### LaMnFeGe2 (I-4m2): strain along [110] under uniaxial stress required for a target mean nearest-neighbour distance

Question: at which strain along [110] under uniaxial stress does the mean nearest-neighbour distance of LaMnFeGe2 (I-4m2) reach 2.591 Å, within 0.001 Å? Answered by calculations with MACE-MPA-0 in MACE. Settings that can be run are limited to 0, +1.5, +3 and +4.5 %.

At 0 % the first run gives 2.585 Å. The value is too low. Stretching a crystal usually moves its atoms apart, so the search moves to +3 %, which gives 2.592 Å. That meets the target 2.591 Å within tolerance. Search stopped after two runs. By interpolation between the runs, the exact value 2.591 Å corresponds to about +2.57 %.